Finding the biaxial strain in the (001) plane that gives Ba2TiSnO6 (Fm-3m) the wanted minimum direct gap

Using PBEsol in VASP, I searched for the biaxial strain in the (001) plane at which the minimum direct gap of Ba2TiSnO6 (Fm-3m) equals 2.883 eV, within a tolerance of 0.020 eV. As it stands, we can compute results at -2.4, -1.2, 0, +1.2 and +2.4 % and at no other settings.

The first run, at 0 %, gave 3.033 eV.

Since the value was too high and the direction was not yet known, I made a second run at -1.2 %, obtaining 3.146 eV.

A linear estimate based on the last two runs gives about +1.6 %, so I took the nearest available setting, +1.2 %. It gave 2.876 eV.

As this is within the tolerance, no further runs were needed. The search took three runs in total.